# GeS2 (P4_2/nmc): setting the minimum direct gap by way of the biaxial strain in the (001) plane

Using LDA in FLEUR, we look for the biaxial strain in the (001) plane that brings the minimum direct gap of GeS2 (P4_2/nmc) to 1.390 eV, within 0.020 eV. The geometries used here come from an earlier relaxation with PBE+D3(BJ). Now, runs can be done at -4.5, -3, -1.5 and 0 %, but not at any other setting.

The first run is at 0 %, and it comes out at 1.042 eV. An extreme setting was tried first, and its value is too low. The search therefore moves to the remaining side, starting with -1.5 %, which yields 1.198 eV. From the last two runs, a straight line suggests about -3.3 %. So -3 % is next, being the nearest we have, and it comes out at 1.342 eV. Right direction, not enough distance, so we push on to -4.5 %, which gives 1.403 eV. That is within the tolerance of the target, so the search stops here. Interpolated between the runs, the setting for exactly 1.390 eV would be about -4.18 %.